The task: find the strain along [010] under uniaxial stress at which TaNb2VO8 (Cmmm) has a volume per atom of 11.69 Å³, within 0.01 Å³. We use PBE in VASP for each run. Keep the available settings in mind. They are -0.75, 0, +0.75 and +1.5 %, and nothing in between.

Our first setting is 0 %. It gives 11.64 Å³. With the value too low, we look to what we know: stretching a crystal usually gives it more volume. This points to +0.75 %, which gives 11.69 Å³. That is within the tolerance, so the search stops here.